Goal of this workflow: a volume per atom of 26.968 Å³ (within 0.100 Å³) for GaAlSb2 (P-4m2), reached by adjusting the pressure. Each run is a PBEsol calculation in Quantum ESPRESSO. Only the following settings are available for runs: 0, 2, 4 and 6 GPa.

To begin, we calculate at 6 GPa. The result is 26.305 Å³. We know that pressure lowers the volume per atom. With the current value too low, the workflow steps to 4 GPa and obtains 27.001 Å³. The result falls within the tolerance, which completes the search. Exactly 26.968 Å³ would correspond to about 4.09 GPa, going by interpolation between the runs.